### How to screen crystals that contain cobalt for a target density of states near the Fermi level

Using revPBE in GPAW 26.7.0, we will calculate the density of states near the Fermi level of 15 crystals that contain cobalt one by one until we find one at 1.162 states/eV per atom, allowing a deviation of 0.030 states/eV per atom. Before these calculations, the crystal structures had been relaxed with PBEsol. The following table shows the mean atomic mass of each candidate, known in advance.

| candidate | structure | mean atomic mass (u) |
|---|---|---|
| Fe2Co3Ni3 | P-4m2 | 58.1 |
| FeCoNiPd | Pmmm | 70.0 |
| Co2SiGe | Pmn2_1 | 54.6 |
| AlCo3Cu4 | P3m1 | 57.2 |
| CoNiW2 | P4/mmm | 121.3 |
| Co5Cu3 | Fmm2 | 60.7 |
| Al2CoRu | I4/mmm | 53.5 |
| AlCo2Si2 | P-3m1 | 40.2 |
| Co3NiSi4 | R3 | 43.5 |
| Co3Cu2Pt | Cmmm | 83.2 |
| Co2NiPt3 | Cmmm | 127.0 |
| Fe3Co2Ni | Cmmm | 57.3 |
| CoNiSi4 | P4/mmm | 38.3 |
| Fe2CoNi | P4/mmm | 57.3 |
| CoPtSi2 | P2_1 | 77.5 |

What do earlier results for crystals that contain cobalt tell us? Mostly, a higher mean atomic mass goes together with a higher density of states near the Fermi level, and we will let this guide the choice.

To start, we calculate FeCoNiPd and obtain 0.661 states/eV per atom.

This is too low, so a crystal with a higher mean atomic mass is taken next: CoNiW2, with 121.3 u. It gives 1.160 states/eV per atom.

That value is close enough to the target of 1.162 states/eV per atom, and this crystal is the one the search was after. It took two runs.